# Screening films that contain mercury by ionisation energy

We calculate the ionisation energy of 11 films that contain mercury one after another, with PBE in GPAW 26.7.0, until one lands within 0.03 eV of 5.09 eV.

Earlier calculations supply the band gaps listed here for all candidates.

| candidate | crystal structure | film | band gap (eV) |
|---|---|---|---|
| Hg2SeS(10-10) | P6_3mc | 11.3 Å | 0.289 |
| MgHg2SeS2(11-20) | P3m1 | 6.4 Å | 1.351 |
| MgZn2HgO4(11-20) | P3m1 | 5.0 Å | 1.236 |
| CdHg2Te2S(11-20) | P3m1 | 9.1 Å | 0.931 |
| Zn2CdHgS4(11-20) | P3m1 | 10.0 Å | 1.506 |
| Cu2HgI4(101) | I-42m | 11.1 Å | 0.986 |
| Hg2PBr(11-20) | R3m | 4.3 Å | 1.968 |
| ZnHgTeS(11-20) | R3m | 4.3 Å | 1.678 |
| Zn3CdHg2Se6(010) | Cm | 12.7 Å | 0.932 |
| ZnHg2Te2Se(100) | I-4m2 | 9.0 Å | 0.717 |
| HgZnTe2(11-20) | R3m | 11.3 Å | 0.862 |

In films that contain mercury, a larger band gap usually comes with a higher ionisation energy, according to earlier results. The search relies on this.

The candidate ZnHgTeS(11-20) goes first and gives 5.56 eV. That is too high, so the next candidate has a smaller band gap: HgZnTe2(11-20), at 0.862 eV. It gives 5.08 eV. This crystal meets the target of 5.09 eV. The search ends after two runs.